The biaxial strain in the (110) plane that gives GaInAg2Se4 (I-4) a chosen in-plane stress

Runs with PBEsol in GPAW search for the biaxial strain in the (110) plane that brings the in-plane stress of GaInAg2Se4 (I-4) to 1.9 GPa, within 0.2 GPa. The available settings are -2.4, -1.2, +1.2 and +2.4 %, and nothing in between can be run.

At -1.2 %, the first result is -1.0 GPa. The value so far is too low. Since more stretching needs more tensile stress, the next setting is +1.2 %. It gives 1.0 GPa.

The last two results, joined by a straight line, point to about +2.3 %. At +2.4 %, the closest setting, the value is 2.0 GPa. Here the search ends, since the result is within the tolerance.

Every run mentioned so far is collected in the following table, first to last.

```
strain (%)  in-plane stress (GPa)
-1.2                         -1.0
1.2                           1.0
2.4                           2.0
```